For Co2P (antifluorite), the biaxial strain in the (001) plane is sought at which its volume per atom comes to 11.39 Å³, within 0.02 Å³, by means of PBEsol calculations performed with VASP. Calculations are available only at 0, +0.75, +1.5 and +2.25 %, so the answer can be given only in terms of these settings.

The search begins at 0 %, where the calculation yields 11.03 Å³. The present value is too low. Given that stretching a crystal usually gives it more volume, the appropriate step is towards +0.75 %, and the run at that setting returned 11.15 Å³.

A linear estimate from the two latest runs gives about +2.25 % for the target, and the nearest available setting, +2.25 %, produces 11.39 Å³. This falls within the tolerance around the target of 11.39 Å³, so the search closes after three runs.